Our task is to find, among 11 crystals of space group I4/mmm, a crystal whose density equals 6.568 g/cm³ within 0.300 g/cm³. Calculations with LDA in GPAW 26.7.0 are carried out for one candidate at a time. Each candidate's mean atomic mass is known already, and the table below lists it.

| candidate | mean atomic mass (u) |
|---|---|
| Zr2HfC3 | 66.16 |
| PdBi2 | 174.79 |
| SrCu2Si2 | 54.18 |
| HfCo2Si2 | 70.51 |
| AlSe | 52.98 |
| SrPd2Si2 | 71.33 |
| Nb2V | 78.92 |
| SrAl4 | 39.11 |
| Ta2V | 137.61 |
| LaPd2Ge2 | 99.40 |
| SnF4 | 38.94 |

The choice is guided by a tendency seen in earlier results for crystals of space group I4/mmm: a higher mean atomic mass mostly goes with a higher density.

1. For PdBi2, the first candidate, the density is found to be 12.365 g/cm³.
2. Too high a value calls for a lower mean atomic mass. The next candidate is LaPd2Ge2, at 99.40 u, and it yields 8.926 g/cm³.
3. The last two results suggest, on a straight line, a mean atomic mass of about 47.71 u. We therefore calculate AlSe, whose mean atomic mass of 52.98 u is the closest remaining, and obtain 4.557 g/cm³.
4. Joining the last two results by a straight line, we expect the target at a mean atomic mass of roughly 74.35 u. Among the candidates left, SrPd2Si2 (71.33 u) is nearest, and its result is 6.691 g/cm³.

The value is within the tolerance of the target, and this crystal is the one sought.